The aim is to identify, among 11 crystals of space group Im-3m, a crystal whose net spin moment per atom is 1.653 μB within 0.070 μB. Calculations with PBEsol in Quantum ESPRESSO are performed on one candidate at a time. The table below lists the volume per atom of every candidate, taken from earlier calculations.

| candidate | volume per atom (Å³) |
|---|---|
| Mn3Ni5 | 11.4 |
| Ni3Ru5 | 12.5 |
| Ti4Ni7Ge6 | 13.0 |
| MnZn4 | 17.8 |
| MnAl3Ni4 | 11.7 |
| MnAl4 | 17.3 |
| Mn3Co5 | 11.1 |
| Mn3AlNi4 | 11.8 |
| MnGa4 | 16.7 |
| Mn3Fe5 | 10.7 |
| Rh3Ru5 | 13.8 |

In crystals of space group Im-3m, a larger volume per atom has usually been associated with a smaller net spin moment per atom. This observation, limited to crystals of space group Im-3m, guides the order in which candidates are examined. The first calculation concerns MnGa4 and yields a net spin moment per atom of 0.000 μB. As the result is too low, Mn3AlNi4 is chosen next, its volume per atom of 11.8 Å³ being smaller. It produces 1.608 μB. This crystal is therefore the one sought, and the search concludes.